This section searches for the pressure that brings the minimum direct gap of As2Se3 (C2/m) to 0.98 eV, to within 0.01 eV, using HSE06+D3 calculations in VASP 6.6.1. Runs are possible at 0, 1.5, 3 and 4.5 GPa, and not at any setting in between.

At 0 GPa, the first run yields 1.14 eV. The search began at the edge of the available settings, where the result came out too high. This leaves one direction open, and the run with 3 GPa gives 1.01 eV.

Moving on in the same direction, the next run at 4.5 GPa gives 0.98 eV. The result lies within the tolerance, and the search stops here.